## Locating the biaxial strain in the (001) plane at which NiSi2 (I4/mcm) attains a required volume per atom

Using CP2K with LDA, we determined which biaxial strain in the (001) plane brings the volume per atom of NiSi2 (I4/mcm) to 12.29 Å³, allowing a deviation of 0.02 Å³. Runs are available at 0, +0.8, +1.6 and +2.4 % and at no other settings.

Starting at 0 %, we obtain 11.88 Å³. The value obtained so far is too low. Since stretching a crystal usually gives it more volume, the next run was made at +1.6 %, which gives 12.15 Å³.

A straight line through the last two runs reaches the target at about +2.43 %. The nearest available setting is +2.4 %, which gives 12.29 Å³. As this falls within the tolerance, the search stops, having taken three runs in total.